Adjusting strain along [100] under uniaxial stress to reach a target mean nearest-neighbour distance in BaCrSb2 (I4/mmm)

Using MACE-MPA-0 in MACE 0.3.16, runs on BaCrSb2 (I4/mmm) are made at several values of strain along [100] under uniaxial stress until the mean nearest-neighbour distance comes to 3.0897 Å, within 0.0001 Å. Only the settings -1.2, 0, +1.2 and +2.4 % were available for the calculations.

A first calculation was made at 0 %. It gave 3.0894 Å.

It is known that stretching a crystal usually moves its atoms apart. As the present value is too low, the search moved to +1.2 %, which gave 3.0897 Å. The target is thus met within the tolerance, and the search concludes.